We search for the biaxial strain in the (001) plane that sets the mean nearest-neighbour distance of SrNi2As2 (I4/mmm) to 2.5704 Å within 0.0010 Å. Each run uses PBE in VASP. Calculations are available only at 0, +1, +2 and +3 %.

We start at 0 %. This gives 2.5608 Å. The current result is too low. It is known that stretching a crystal usually moves its atoms apart. This points to +2 %, which yields 2.5818 Å. A linear estimate places the target near +0.9 %. The closest available setting is +1 %. The run gives 2.5701 Å. The target, 2.5704 Å, is thus met within the tolerance. In total the search took three runs.